Which of the films with (10-10) faces that contain sulfur reaches the wanted density of states near the Fermi level

We searched 9 films with (10-10) faces that contain sulfur for one with a density of states near the Fermi level of 0.62 states/eV per atom, to within 0.02 states/eV per atom. Candidates were calculated one after the other with r2SCAN in the unnamed code.

Earlier calculations give the mean nearest-neighbour distance of every candidate. These values are collected in the table below.

| candidate | crystal structure | film | mean nearest-neighbour distance (Å) |
|---|---|---|---|
| Ti3SeS2(10-10) | – | 8 Å, Se at the surface | 2.43 |
| Ti3TeS2(10-10) | – | 8 Å, Te at the surface | 2.46 |
| Pd3Te4S2(10-10) | – | 11 Å, S at the surface | 2.56 |
| Ti3S2O(10-10) | – | 8 Å, O at the surface | 2.29 |
| ZrS(10-10) | NiAs type | 8.7 Å | 2.55 |
| TiS(10-10) | NiAs type | 8.5 Å | 2.38 |
| NbS(10-10) | NiAs type | 8.5 Å | 2.44 |
| Zr4S3N(10-10) | – | 12 Å, N at the surface | 2.48 |
| CoS(10-10) | NiAs type | 8.6 Å | 2.24 |

In earlier results for films with (10-10) faces that contain sulfur, the mean nearest-neighbour distance and the density of states near the Fermi level mostly move in opposite directions, so that a larger mean nearest-neighbour distance goes with a lower density of states near the Fermi level. We use this to pick candidates. Starting with Ti3S2O(10-10), we obtain a density of states near the Fermi level of 0.98 states/eV per atom. Too high a value calls for a larger mean nearest-neighbour distance. The next candidate is Ti3TeS2(10-10), at 2.46 Å, and it gives 0.63 states/eV per atom. That matches the target of 0.62 states/eV per atom, so this is the crystal sought, found after two runs.